Tuning the lattice thermal conductivity at 300 K of MgO (rock salt) by strain along [001] under uniaxial stress

At which strain along [001] under uniaxial stress does the lattice thermal conductivity at 300 K of MgO (rock salt) reach 48.49 W/(m K), within 0.50 W/(m K)? Calculations with PBEsol in GPAW 26.7.0 answer this. Values are available at -1, 0, +1 and +2 %. Other settings have no entries.

We start at +1 %. This gives 52.82 W/(m K).
The result is above the target. A second run at -1 % shows the direction. It gives 58.10 W/(m K).
Drawing a straight line through the last two results puts the target near +2.6 %. The closest setting we can use is +2 %. The result is 48.63 W/(m K).
This is within the tolerance. The search ends here.